Here 12 crystals that contain oxygen are searched for a mean nearest-neighbour distance of 2.17 Å, within 0.02 Å. SevenNet-l3i5 runs in SevenNet take them one after another.

Each candidate comes with a known mean atomic mass, as follows:

```json
[
  {"candidate": "Y2VGaO7 (Cm)", "mean atomic mass (u)": 37.32},
  {"candidate": "MgSnO2 (Cm)", "mean atomic mass (u)": 43.75},
  {"candidate": "LiTi2BiO6 (R3)", "mean atomic mass (u)": 40.76},
  {"candidate": "BaBiO3 (C2/m)", "mean atomic mass (u)": 78.86},
  {"candidate": "TaPb2BiO6 (Pmm2)", "mean atomic mass (u)": 90.03},
  {"candidate": "Mg3Cd3Cu2O8 (Pmm2)", "mean atomic mass (u)": 41.58},
  {"candidate": "SnPb2O4 (P4_2/mbc)", "mean atomic mass (u)": 85.30},
  {"candidate": "Sr2NbBiO6 (P4/mmm)", "mean atomic mass (u)": 57.31},
  {"candidate": "ScAlCu2O4 (P-3m1)", "mean atomic mass (u)": 32.88},
  {"candidate": "SrTi2SnO6 (Amm2)", "mean atomic mass (u)": 39.81},
  {"candidate": "Ba2Bi2Se3O2 (C2/m)", "mean atomic mass (u)": 106.84},
  {"candidate": "Ba4ZrHfPb2O12 (I4/mmm)", "mean atomic mass (u)": 71.27}
]
```

The choice rests on earlier results for crystals that contain oxygen. There, the mean nearest-neighbour distance is mostly larger where the mean atomic mass is higher. BaBiO3 comes first, with a mean nearest-neighbour distance of 2.30 Å. Above target, so Sr2NbBiO6 is chosen for its lower mean atomic mass of 57.31 u. It yields 2.26 Å. To bring the value down, the next candidate has a lower mean atomic mass: MgSnO2 (43.75 u). It returns 2.00 Å. In total, three runs were made. Following the rule that guided the search, the results point to a mean atomic mass between 43.75 u and 57.31 u. No untried candidate has a mean atomic mass there. The closest one was Sr2NbBiO6, at 2.26 Å. This ends the search without a match.